### Searching among crystals of space group I-42d for a prescribed band gap

Which of 9 crystals of space group I-42d has a band gap of 0.25 eV, within 0.05 eV? Calculations with N12 in VASP answer this, one candidate at a time.

As a starting point, the following table lists the volume per atom for each candidate, as known from earlier calculations.

```
candidate,volume per atom (Å³)
MgGeAs2,24.2
ZnGeAs2,22.3
CdGeAs2,25.0
MgGeSb2,30.9
MgGeBi2,34.5
Hg2SeS,27.6
AlAuTe2,29.5
AlInP2,22.1
ZnSnP2,22.1
```

Earlier results for crystals of space group I-42d show that those with a larger volume per atom mostly have a smaller band gap. This guides the choice among the candidates. The search starts with MgGeBi2, and the result is 0.00 eV. Being too low, this points towards a smaller volume per atom. The candidate AlAuTe2, with a volume per atom of 29.5 Å³, gives 0.37 eV. The last two results, read as a straight line, place the target at a volume per atom of about 31.1 Å³. This points to MgGeSb2, the nearest of the remaining candidates at 30.9 Å³, which gives 0.26 eV. The value lies within the tolerance, so this is the crystal the search was meant to find.